We look for the biaxial strain in the (001) plane that brings the density of LaTaO4 (Cmc2_1) to 7.504 g/cm³ within 0.030 g/cm³, calculating with PBE in VASP. Calculations are available only at the following settings: -1.5, 0, +1.5 and +3 %.

We begin at 0 %, which yields 7.557 g/cm³.

Because stretching a crystal usually lowers its density, a result that is too high tells us which side to search next. The protocol takes +1.5 % and obtains 7.426 g/cm³. The target of 7.504 g/cm³ is bracketed by the neighbouring settings 0 % and +1.5 %, but it is reached by neither of them within the tolerance. The smaller deviation belongs to 0 %, with 7.557 g/cm³. Drawing a straight line between the two results, the target would lie at about +0.6 %.